Selecting from films with (010) faces that contain arsenic by surface energy

Which of 12 films with (010) faces that contain arsenic has a surface energy of 0.57 J/m², within 0.01 J/m²? The surface energy is calculated with PBEsol in VASP, one candidate at a time.

From earlier calculations, each candidate has a known mean nearest-neighbour distance:

<table>
<tr><th>candidate</th><th>crystal structure</th><th>film</th><th>mean nearest-neighbour distance (Å)</th></tr>
<tr><td>Al2BAs3(010)</td><td>Imm2</td><td>22.8 Å</td><td>2.22</td></tr>
<tr><td>AlGa2As2P(010)</td><td>Cm</td><td>4.0 Å</td><td>2.34</td></tr>
<tr><td>AlIn2SbAs2(010)</td><td>Imm2</td><td>8.7 Å</td><td>2.59</td></tr>
<tr><td>Ga3SbAs2(010)</td><td>Imm2</td><td>12.4 Å</td><td>2.48</td></tr>
<tr><td>Al2AsN(010)</td><td>Cm</td><td>5.4 Å</td><td>1.98</td></tr>
<tr><td>Ga6As5P(010)</td><td>Cm</td><td>11.9 Å</td><td>2.40</td></tr>
<tr><td>Ga3In2As3P2(010)</td><td>Imm2</td><td>8.1 Å</td><td>2.44</td></tr>
<tr><td>Al5As4P(010)</td><td>Cm</td><td>4.0 Å</td><td>2.36</td></tr>
<tr><td>AlGaInAs3(010)</td><td>Imm2</td><td>6.2 Å</td><td>2.49</td></tr>
<tr><td>Ga5SbAs4(010)</td><td>Cm</td><td>4.1 Å</td><td>2.42</td></tr>
<tr><td>GaIn2Sb2As(010)</td><td>Imm2</td><td>11.4 Å</td><td>2.75</td></tr>
<tr><td>GaInAsP(010)</td><td>Pm</td><td>18.3 Å</td><td>2.42</td></tr>
</table>

Earlier results for films with (010) faces that contain arsenic show that those with a larger mean nearest-neighbour distance mostly have a lower surface energy. This guides the choice.

For Al2AsN(010), the first candidate, the surface energy is 0.71 J/m². Since the result exceeds the target, Al2BAs3(010) follows, with a larger mean nearest-neighbour distance of 2.22 Å, and yields 1.03 J/m². Against expectation, Al2BAs3(010) lands further from the target. Clearly mean nearest-neighbour distance alone does not decide, and the search continues. Since the result exceeds the target, GaIn2Sb2As(010) follows, with a larger mean nearest-neighbour distance of 2.75 Å, and yields 0.36 J/m². Drawing a straight line through the last two points suggests a mean nearest-neighbour distance of roughly 2.58 Å, so AlIn2SbAs2(010) (2.59 Å) is next. It gives 0.57 J/m². This crystal is the one sought, matching 0.57 J/m². The search ends after four runs.